Search over strain along [11-20] under uniaxial stress for a target density in GaInSe2 (R3m)

The task was to find the strain along [11-20] under uniaxial stress at which the density of GaInSe2 (R3m) reached 5.281 g/cm³, within 0.004 g/cm³. This was determined with PBE+D3(BJ) calculations in GPAW. The calculations could be set up at 0, +1.2, +2.4 and +3.6 % and at no other settings.

The starting point was 0 %. The result was 5.339 g/cm³.

The last result was too high. The next setting, +1.2 %, was chosen on the side indicated by the fact that stretching a crystal usually lowers its density. It gave 5.309 g/cm³.

A straight-line estimate through the last two results gave roughly +2.3 %. Rounded to the nearest available setting, +2.4 %, this yielded 5.282 g/cm³.

The tolerance was met, and the search ended here.

A complete log of the runs, in order of execution, follows.

```
strain (%),density (g/cm³)
0,5.339
1.2,5.309
2.4,5.282
```